## Search among crystals of two elements for a crystal with the wanted maximum zone-centre phonon frequency without LO shift

Which of these 10 crystals of two elements comes to a maximum zone-centre phonon frequency without LO shift of 118.03 cm⁻¹ within 20.00 cm⁻¹? Candidates are taken one at a time, with PBEsol calculations in VASP 6.6.1.

Values of volume per atom already calculated for the candidates:

| candidate | structure | volume per atom (Å³) |
|---|---|---|
| NbPt | R-3m | 16.01 |
| Li2Se | antifluorite | 17.52 |
| NiMo | WC type | 12.99 |
| RhPb | P6/mmm | 20.57 |
| ThBi | NiAs type | 33.89 |
| YMg2 | P6/mmm | 25.34 |
| CeO2 | rutile | 15.47 |
| AlPt2 | I4/mmm | 14.42 |
| BaIn | CsCl type | 36.90 |
| LuH2 | fluorite | 10.19 |

As a guide: in earlier results for crystals of two elements, a larger volume per atom usually came with a lower maximum zone-centre phonon frequency without LO shift.

The calculation for NbPt, the first candidate, gives 180.91 cm⁻¹. Since that is too high, Li2Se is run next for its larger volume per atom (17.52 Å³). It gives 351.83 cm⁻¹. Against expectation, Li2Se lands further from the target. Volume per atom is evidently not the only factor, and the search continues. Since that is too high, YMg2 is run next for its larger volume per atom (25.34 Å³). It gives 256.05 cm⁻¹. Linear estimate from the last two results: a volume per atom of about 36.61 Å³. The closest remaining candidate is BaIn, at 36.90 Å³, which gives 94.34 cm⁻¹. A straight line through the last two results puts the target at a volume per atom of about 35.21 Å³. Of those left, ThBi (33.89 Å³) is nearest, and it gives 127.25 cm⁻¹. This crystal is the one sought, and the search ends.